### Locating the share of Ti replaced by Hf at which Ti3VO8 (Cm) reaches a set Debye temperature

We search for the share of Ti replaced by Hf that brings the Debye temperature of Ti3VO8 (Cm) to 540.49 K, allowing 9.00 K, using SevenNet-0 in SevenNet. We can run the calculation at 0, 33.3, 66.7 and 100 %, but not at any other setting.

Starting from 66.7 %, the calculation returns 397.36 K.

The result falls short of the target. To find the direction, we run at 100 % and obtain 350.55 K.

The last step went the wrong way, so the next run is at 33.3 %, on the other side. It gives 449.96 K.

The last step went the right way but not far enough, so we continue to 0 %. It gives 537.74 K.

This is within the tolerance, so the search stops here.